Which biaxial strain in the (0001) plane gives NbWSe4 (P-6m2) a density of 8.326 g/cm³ within 0.020 g/cm³? Calculations with PBE+D3(BJ) in the unnamed plane-wave code answer this. The accessible settings are limited to -3.6, -2.4, -1.2 and 0 %.

We start at 0 % and obtain 8.010 g/cm³.

The search moves to -1.2 %, because the value is too low and stretching a crystal usually lowers its density. The result there is 8.173 g/cm³.

A straight line through the two latest results crosses the target at roughly -2.3 %. With -2.4 % as the nearest available setting, the run gives 8.335 g/cm³.

The value of 8.335 g/cm³ at -2.4 % is within tolerance, so the search stops after three runs.